Which strain along [001] under uniaxial stress gives TiN (rock salt) the electron–phonon coupling constant we want?

In this exercise, we look for the strain along [001] under uniaxial stress at which TiN (rock salt) has an electron–phonon coupling constant of 0.967, to within 0.010. The calculations use r2SCAN in the unnamed plane-wave code. You can only run the calculation at the following settings: 0, +1.2, +2.4 and +3.6 %.

Our first run is at 0 %. The result is 0.761. Our first run sat at the end of the range of settings, and its value came out too low. Only settings on one side remain, so we try +1.2 % next, which gives 0.792. The direction was right, the step too small. At +2.4 %, further along, the result is 0.853. A straight line through the last two runs reaches the target at about +4.6 %. The nearest available setting is +3.6 %, which gives 0.972. That meets the target of 0.967 within the tolerance, and the search ends.